I looked for the pressure that brings the lattice parameter c of AlB7N8 (Cm) to 8.84 Å, within 0.01 Å, using PET-OMAD-S+D3(BJ) in UPET 0.3.1 and trying one setting after another. Bear in mind that the calculations can be set up at 0, 1, 2 and 4 GPa and at no other settings.

I started at 0 GPa and got 8.80 Å. Because the run at the end of the range already gave too low a value, the remaining candidates all lay on one side of it. Of those, 1 GPa was next, and it gave 8.81 Å. A straight line through the last two runs reaches the target at about 4.0 GPa, and the nearest setting available is 4 GPa, which gave 8.95 Å. On a straight line through the previous two points the target falls at about 1.6 GPa. Taking the nearest setting, 2 GPa, gave 8.84 Å. Since this lies within the tolerance, the search was complete after four runs.